Finding the strain along [100] under uniaxial stress that gives CsGeI2Br (Pmmm) its target volume per atom

At which strain along [100] under uniaxial stress does the volume per atom of CsGeI2Br (Pmmm) hit 40.4 Å³, within 0.1 Å³? We find out by running PBE calculations in GPAW 26.7.0. Keep in mind that the calculations can only be done at -2, -1, 0, +1 and +2 %.

We start at 0 % and get 40.6 Å³. So far the result is too high. We know that stretching a crystal usually gives it more volume, so that points to -2 % as the next setting. It gives 40.1 Å³.

A straight line through the last two runs reaches the target at about -0.8 %. The nearest available setting is -1 %, which gives 40.4 Å³. That is inside the tolerance, so the search stops here after three runs.